Searching point defects in crystals that contain calcium for one with the wanted substitution energy

To find a crystal with a substitution energy of 2.23 eV (within 0.30 eV) among 13 point defects in crystals that contain calcium, I ran r2SCAN calculations in the unnamed code, one candidate after another.

For each candidate, the change in volume per atom is known from earlier work, and I've listed it below.

\begin{tabular}{lrrr}
\hline
candidate & crystal structure & defect & change in volume (\%) \\
\hline
CaIrO3 & Cmcm & F-doped, cell of 30 atoms & 0.558 \\
CaPd5Se & P4/mmm & Al-doped, cell of 28 atoms & -2.180 \\
BaCaTi2O6 & Amm2 & Cs-doped, cell of 40 atoms & 0.929 \\
CaSeO4 & I4\_1/a & H-doped, cell of 24 atoms & 1.057 \\
Ba2CaMoO6 & I4/m & La-doped, cell of 30 atoms & -0.927 \\
CaHgGeSe3 & P-6 & Al-doped, cell of 36 atoms & -1.979 \\
CaP & P-62m & Pb-doped, cell of 36 atoms & 2.481 \\
Ca2Ta2O7 & Fd-3m & S-doped, cell of 44 atoms & 2.686 \\
CaMoO4 & I4\_1/a & S-doped, cell of 24 atoms & 6.138 \\
Ca2SiO4 & I4/mmm & S-doped, cell of 35 atoms & 6.101 \\
CaClF & P6\_3/mmc & Sc-doped, cell of 24 atoms & -0.288 \\
Ca3LiMgB3N6 & R-3m & C-doped, cell of 28 atoms & 1.398 \\
Ca2Ga2O5 & Ima2 & P-doped, cell of 36 atoms & 6.511 \\
\hline
\end{tabular}

For point defects in crystals that contain calcium, previous results suggest that where the change in volume per atom is larger, the substitution energy is mostly higher too. I let that guide the search. La-doped Ba2CaMoO6 was calculated first and gave a substitution energy of -0.61 eV. With the result too low, I turned to Pb-doped CaP, which has a larger change in volume per atom (2.481 %), and obtained 2.58 eV. With the result too high, I turned to C-doped Ca3LiMgB3N6, which has a smaller change in volume per atom (1.398 %), and obtained 4.13 eV. The result for C-doped Ca3LiMgB3N6 moved away from the target, against the rule of thumb, so the change in volume per atom is clearly not all that counts. With the result too high, I turned to Sc-doped CaClF, which has a smaller change in volume per atom (-0.288 %), and obtained 2.13 eV. This crystal fits the target, so no further candidates needed checking.